Calculations with LDA in GPAW were used to determine the pressure for which BN (R3m) reaches a lattice parameter a of 2.4822 Å, within 0.0005 Å. Calculations are available only at 0, 1.5, 3 and 4.5 GPa, so the answer is limited to these settings.

The first run, at 4.5 GPa, gives 2.4806 Å. The value so far is too low, and since pressure usually shortens the lattice parameters, the next run moved to 3 GPa, which gave 2.4832 Å. The neighbouring settings 3 GPa and 4.5 GPa bracket the target of 2.4822 Å, but both results fall outside the tolerance, and the search stops without a match. The nearest result is 2.4832 Å at 3 GPa. Joining the two results by a straight line gives about 3.6 GPa for the target.